This search determines the pressure that brings the static permittivity of KNbO3 (R3m) to 52.6 (tolerance 2.0). Each run is a PBEsol calculation in the unnamed plane-wave code. Runs are available only at 0, 2, 4 and 6 GPa.

The first run, at 0 GPa, gives 43.8.

The starting run, at the edge of the range, returned a value below the target. This leaves settings on a single side. The run with 2 GPa follows and yields 53.1.

The search is complete after two runs, since this value is within the tolerance.

By interpolation between runs, a value of exactly 52.6 corresponds to about 1.89 GPa.